The search covers 11 gallium vacancies. Defect formation energy is calculated successively with PBE in Quantum ESPRESSO until a value within 0.3 eV of 3.3 eV is found. The table lists the outward shift of the neighbours of every candidate, taken from earlier calculations.

\begin{tabular}{lrrr}
\hline
candidate & crystal structure & defect & mean outward shift of neighbours (Å) \\
\hline
AlGa2As2P & I-4m2 & Ga vacancy, +2\% biaxial strain in the (001) plane, cell of 29 atoms & -0.1 \\
Al2Ga4PN5 & P3m1 & Ga vacancy (site 3 of 4), cell of 35 atoms & -0.3 \\
ScAlGa2O6 & Cm & Ga vacancy (site 2 of 2), cell of 29 atoms & 0.2 \\
Ga2InAs3 & Imm2 & Ga vacancy, cell of 29 atoms & -0.2 \\
Ga4GeO8 & C2/m & Ga vacancy (6-fold site), cell of 25 atoms & 0.2 \\
AlGaNi2 & Heusler & Ga vacancy, cell of 31 atoms & 0.0 \\
GaPb3 & P6\_3/mmc & Ga vacancy, cell of 23 atoms & 0.0 \\
AlGaO3 & R3c & Ga vacancy, cell of 39 atoms & 0.2 \\
GaInN2 & P3m1 & Ga vacancy, cell of 35 atoms & 0.4 \\
GaInCu2O4 & Pmma & Ga vacancy, cell of 31 atoms & 0.2 \\
Al2GaAs2P & P3m1 & Ga vacancy, cell of 23 atoms & -0.1 \\
\hline
\end{tabular}

Among gallium vacancies, a larger outward shift of the neighbours has mostly gone with a higher defect formation energy in earlier results, and the search uses this.

1. The search starts with the Ga vacancy in GaInN2, which gives 6.5 eV.
2. This is too high, so a crystal with a smaller outward shift of the neighbours is next: the Ga vacancy in ScAlGa2O6, with 0.2 Å. It gives 8.5 eV.
3. With the Ga vacancy in ScAlGa2O6, the search moved away from the target, showing that outward shift of the neighbours is not all that counts. Since the value is above the target, the Ga vacancy in AlGa2As2P is chosen for its smaller outward shift of the neighbours (-0.1 Å). Result: 3.9 eV.
4. The value is too high. The Ga vacancy in Ga2InAs3, whose outward shift of the neighbours is smaller at -0.2 Å, is calculated next and gives 3.2 eV.

The crystal sought has been found, after four runs.